We want the mean nearest-neighbour distance of Ti2NbVO8 (C2/m) to equal 1.9655 Å, within 0.0010 Å. The setting we vary is the pressure. Each run is a CHGNet 0.3.0 calculation in the chgnet package. Keep in mind that only a few settings are available. They are 0, 1.5, 3 and 6 GPa.

At 0 GPa, the first calculation yields 1.9864 Å. The current value is too high. Here the physics helps, since pressure usually brings the atoms closer together. The next setting is therefore 3 GPa. It gives 1.9762 Å.

The last two runs define a straight line. That line hits the target near 6.1 GPa. We run at 6 GPa, the nearest setting, and obtain 1.9656 Å. We have hit the target within the tolerance. The search is over.